**Finding the biaxial strain in the (11-20) plane that gives a target maximum zone-centre phonon frequency without LO shift for Mg2TeS (P3m1)**

Target: maximum zone-centre phonon frequency without LO shift of Mg2TeS (P3m1) equal to 343 cm⁻¹ within 1 cm⁻¹, varying biaxial strain in the (11-20) plane. Method PET-OMAD-S, code UPET 0.3.1. The setting can only take the values -2.4, -1.2, 0, +1.2 and +2.4 %.

First run, at +1.2 %: 331 cm⁻¹.

Too low. With a single point the direction is unknown, so a second run at −1.2 %: 343 cm⁻¹.

That is close enough to 343 cm⁻¹ to be within the tolerance, so no further runs are needed.